Goal: a Young's modulus of 50.0 GPa, within 9.0 GPa, among 14 crystals of space group Pmmm that contain silicon. The Young's modulus comes from MACE-MPA-0 calculations in MACE, one candidate at a time.

Earlier calculations already give the formation energy for every candidate. These values are collected in the following table.

```json
[
  {"candidate": "ZrHfSiGe", "formation energy (eV/atom)": -0.52},
  {"candidate": "Hf4Ti2SiGeO16", "formation energy (eV/atom)": -3.14},
  {"candidate": "SiGeSn6O16", "formation energy (eV/atom)": -1.88},
  {"candidate": "NbVSi2", "formation energy (eV/atom)": -0.29},
  {"candidate": "TiVSi2", "formation energy (eV/atom)": -0.42},
  {"candidate": "Ti3TaSi2Ge2", "formation energy (eV/atom)": -0.40},
  {"candidate": "HfSiGeSnO8", "formation energy (eV/atom)": -2.35},
  {"candidate": "ZrHfSiSnO8", "formation energy (eV/atom)": -2.79},
  {"candidate": "Ti3WSi4", "formation energy (eV/atom)": -0.38},
  {"candidate": "HfTiSiSnO8", "formation energy (eV/atom)": -2.72},
  {"candidate": "ZrNbSiGe", "formation energy (eV/atom)": -0.40},
  {"candidate": "Co2PtRuSi8", "formation energy (eV/atom)": -0.43},
  {"candidate": "Mg3SiTe", "formation energy (eV/atom)": -0.17},
  {"candidate": "NiPd3Si8", "formation energy (eV/atom)": -0.22}
]
```

For crystals of space group Pmmm that contain silicon, those whose formation energy is higher have mostly had a Young's modulus that is lower, according to earlier results. That guides which candidate comes next.

First candidate: TiVSi2, with a Young's modulus of 154.1 GPa. Above target. The next choice is Mg3SiTe, with a higher formation energy of -0.17 eV/atom, giving 37.0 GPa. A linear estimate from the last two results gives a formation energy of about -0.20 eV/atom. The closest remaining candidate is NiPd3Si8 (-0.22 eV/atom). Its result is 54.8 GPa. This is the crystal that was looked for, so the search ends here.